The mean nearest-neighbour distance of SiGeSn2 (P-4m2) is to be brought to 2.56 Å, within 0.01 Å, by a suitable choice of pressure. The calculations use PBE+D3 in VASP 6.6.1. Only the settings 0, 1.5, 3, 4.5 and 6 GPa are available for runs.

The first run, at 0 GPa, gives 2.64 Å. It is known that pressure usually brings the atoms closer together. As the value obtained so far is too high, the search moves to 3 GPa, and the result there is 2.60 Å. A linear estimate from the last two results places the target near 6.0 GPa, so the next run is at 6 GPa, the closest setting. It gives 2.56 Å. The target, 2.56 Å, is reached within the tolerance, so the search ends.